Among 13 crystals of three elements, which reaches a minimum direct gap of 0.802 eV to within 0.070 eV? Calculations with GPAW at the PBEsol level, one crystal at a time, decide it. The formation energy of each candidate is known from earlier calculations and listed below.

```
candidate	formation energy (eV/atom)
Cd3SeS2 (P31m)	-0.6118
Mg3Cd5O8 (Pm)	-1.6109
La5AlO9 (P3m1)	-3.1747
Cd3HgS4 (P-4m2)	-0.5345
Li7NbAs4 (C2/c)	-0.6606
AgSbF4 (Pmn2_1)	-1.7782
HfGe3O8 (Amm2)	-1.9801
HfP2S6 (Fdd2)	-0.6945
Mg3TeSe2 (P3m1)	-1.0675
VBS4 (I-4)	-0.4299
ZrHgS3 (R-3c)	-0.9364
NaAlGe (half-Heusler)	-0.0294
KBr2Cl (P4/mmm)	-1.0944
```

Earlier results show that, for crystals of three elements, the minimum direct gap is mostly smaller when the formation energy is higher. This guides which candidate comes next. First up is Mg3TeSe2: 1.596 eV. Above the target, hence VBS4 next, whose formation energy of -0.4299 eV/atom is higher. Result: 0.522 eV. From a straight line through the last two points, the formation energy should be near -0.5961 eV/atom. We choose Cd3SeS2, with -0.6118 eV/atom, and obtain 0.815 eV. That matches 0.802 eV within tolerance, and this crystal is the one looked for, found after three runs.